Here the aim is to find, among 16 crystals that contain silicon, one with a minimum direct gap of 6.5 eV, within 0.2 eV. The calculations use rSCAN in GPAW 26.7.0 and cover one candidate at a time. All structures had first been relaxed with PBE. The following table gives the mean atomic mass of every candidate. This property is known in advance.

```
candidate    structure  mean atomic mass (u)
SiO2            P3_221                  20.0
TiSiC2             R3m                  25.0
SiGe       zinc blende                  50.4
ZnSiO3             R32                  28.3
ZrSi3Ge4          P3m1                  58.2
Si5GeN8             Cc                  23.2
SiO2            rutile                  20.0
HfSiC2             R3m                  57.6
SiGe2SnO8           C2                  35.0
HfSi2SnO8         Immm                  40.1
SiC        zinc blende                  20.0
MgSiO3            C2/c                  20.1
ZrSi3O8           C222                  25.3
MgGa2SiO6        P-6m2                  28.8
Si14GeC          P-42m                  29.9
SiO2            P6_222                  20.0
```

The choice is guided by earlier results. For crystals that contain silicon, those with a higher mean atomic mass mostly show a smaller minimum direct gap.

The search begins with TiSiC2, which gives 1.6 eV. This falls short of the target. The next crystal, SiO2 (P3_221), has a lower mean atomic mass of 20.0 u. Its result is 6.6 eV. The value is close enough to 6.5 eV. This crystal is therefore the answer.